The task is to find the biaxial strain in the (001) plane at which Si5GeN8 (Pm) has a band gap of 5.543 eV. A result within 0.020 eV counts. We use HSE06@PBE in GPAW 26.7.0. Keep in mind where the structures come from. They were relaxed earlier with PBE. We can only run the calculation at a fixed set of settings. These are -1.5, -0.75, 0, +0.75 and +1.5 %.

Our starting point is 0 %. There the value is 5.436 eV.

The result lies below the target. One run gives no direction, so we test -0.75 %. That gives 5.533 eV.

The result lies within the tolerance. The search is over after two runs.